Which of these 11 crystals of four elements has a band gap of 0.95 eV, within 0.10 eV? We calculate the band gap for one candidate at a time, using LDA in GPAW. Before these calculations, the crystal structures had been relaxed with a different method, PBEsol. The table below lists the mean atomic mass of each candidate, which we already know.

\begin{tabular}{lr}
\hline
candidate & mean atomic mass (u) \\
\hline
MgZn2Cd3Te6 (P3m1) & 104.8 \\
Hf2SiGeO8 (I-4m2) & 48.8 \\
SiGeSn2O8 (Pmmm) & 38.8 \\
Hf3Ti2CrN6 (Pm) & 63.9 \\
AuSbP2O7 (C2) & 44.8 \\
Rb4PdPtC4 (C2/m) & 69.1 \\
GeSnPbC (P3m1) & 102.6 \\
AlInCdO4 (R3m) & 45.5 \\
CrMoBiSb3 (Pm) & 120.4 \\
NaLiTa2Se6 (R32) & 86.6 \\
Li2TaNbO6 (R3) & 38.4 \\
\hline
\end{tabular}

Earlier results for crystals of four elements show that those with a higher mean atomic mass mostly have a smaller band gap. We use this to guide our choice.

1. We start with GeSnPbC. Its band gap comes out as 0.00 eV.
2. That is too low, so next we try a crystal with a lower mean atomic mass: NaLiTa2Se6, whose mean atomic mass is 86.6 u. It gives 0.00 eV.
3. We are below the target, which points to a lower mean atomic mass. The next candidate is Hf3Ti2CrN6, with a mean atomic mass of 63.9 u, and it gives 0.00 eV.
4. The value is below the target. We move to a lower mean atomic mass and pick AlInCdO4, with 45.5 u, which gives 0.98 eV.

This crystal matches the target of 0.95 eV, so we are done after four runs.